Screening crystals that contain nickel for a given longitudinal speed of sound

Among 12 crystals that contain nickel, a crystal with a longitudinal speed of sound of 3.858 km/s is sought, with a tolerance of 0.100 km/s. Each candidate is calculated in turn, using MACE-MPA-0 in MACE. The table below gives the known mean atomic mass for every candidate.

| candidate | mean atomic mass (u) |
|---|---|
| Ni6SiGe2 (P-62m) | 58.39 |
| Ni6As2P (P-6) | 59.22 |
| CoNi2IrGe4 (Pm) | 82.38 |
| Fe3CoNiPd (Amm2) | 65.26 |
| NiIrSn4 (P4/mmm) | 120.96 |
| MnFeNi6 (Fm-3m) | 57.87 |
| LaCo3Ni2 (Cmmm) | 72.18 |
| HfNiGe2 (Pmn2_1) | 95.61 |
| Fe3Co2Ni7 (P2/m) | 58.02 |
| CoNiSn2 (P-3m1) | 88.76 |
| Ti5NiSi2B (Amm2) | 40.56 |
| Ni3RuSi2Ge2 (Pm) | 59.82 |

Earlier results for crystals that contain nickel point to a relation between mean atomic mass and longitudinal speed of sound. A higher mean atomic mass mostly comes with a lower longitudinal speed of sound. The search is guided by this relation. The first calculation is for LaCo3Ni2. It yields a longitudinal speed of sound of 4.756 km/s. Since the result is too high, HfNiGe2 is chosen next for its higher mean atomic mass of 95.61 u. It yields 3.861 km/s. This crystal is therefore the one that was sought.